Here the search runs over 15 crystals that contain gallium: the aim is a band gap of 0.59 eV, within 0.07 eV, and each candidate is calculated on its own with HSE06 in VASP 6.6.1.

Previous calculations supply the mean nearest-neighbour distance of all the candidates, gathered in the table below.

| candidate | mean nearest-neighbour distance (Å) |
|---|---|
| GaInTe2 (I4/mcm) | 2.8368 |
| Ga2CuAgO4 (P-6m2) | 1.9573 |
| Ga2PN (Cm) | 2.0601 |
| GaAgHg2Se3S (Cm) | 2.4516 |
| GaIn3As4 (Pm-3m) | 2.8004 |
| GaCuS2 (R-3m) | 2.2217 |
| GaIn6Sb7 (R3) | 2.7717 |
| Ga6Mo (Fm-3m) | 2.7563 |
| GaInS2 (R3m) | 2.5515 |
| Al2GaAg3S6 (P31m) | 2.4140 |
| AlGa3Ag4Se8 (C2) | 2.4759 |
| Ga4CdSb4S (R3m) | 2.5790 |
| GaAgHg2Se4 (I-42m) | 2.5197 |
| GaInAg2O4 (P2/m) | 2.0486 |
| GaInAg2S4 (I-42m) | 2.3877 |

Among crystals that contain gallium, a larger mean nearest-neighbour distance has usually gone together with a smaller band gap. That pattern steers the search. The first candidate is GaAgHg2Se3S, with a band gap of 0.73 eV. That is too high, so the next candidate should have a larger mean nearest-neighbour distance: GaAgHg2Se4, with 2.5197 Å. It gives 0.58 eV. This is the crystal being sought, so the search ends here.